The aim here is to find the pressure at which the lattice parameter a of Cs3LuBr6 (Fm-3m) reaches 11.687 Å within 0.020 Å, using PET-OMAD-S calculations in UPET. Runs are available at 0, 0.5, 1 and 1.5 GPa and at no other settings, which means the setting in question can only be one of these.

The first run, at 0 GPa, gives 12.035 Å. It is known that pressure usually shortens the lattice parameters. With the current value too high, this pointed the search toward 1 GPa, and the run there gave 11.799 Å. A straight line through the last two runs reaches the target at about 1.47 GPa, so the nearest available setting, 1.5 GPa, is taken next and gives 11.687 Å. That is close enough to 11.687 Å to fall within the tolerance, and no further runs were needed.

The table below lists every run described above, in the order in which it was carried out.

\begin{tabular}{lr}
\hline
pressure (GPa) & a (Å) \\
\hline
0 & 12.035 \\
1 & 11.799 \\
1.5 & 11.687 \\
\hline
\end{tabular}